**Finding the strain along [010] under uniaxial stress that gives ThO2 (Pnma) the wanted transverse strain**

Using UPET with PET-MAD-S 1.6, we search for the strain along [010] under uniaxial stress at which the transverse strain of ThO2 (Pnma) comes to -0.42 % within 0.06 %. We can run calculations at -2, -1, +1 and +2 %, and at no other settings.

The search begins at -2 %, with a result of 0.52 %.

So far the value is too high. Since a crystal that is stretched in one direction usually shrinks across it, the next run moves to the side that this points to, with +1 %, and gives -0.38 %.

With the result inside the tolerance around the target of -0.42 %, the search is complete.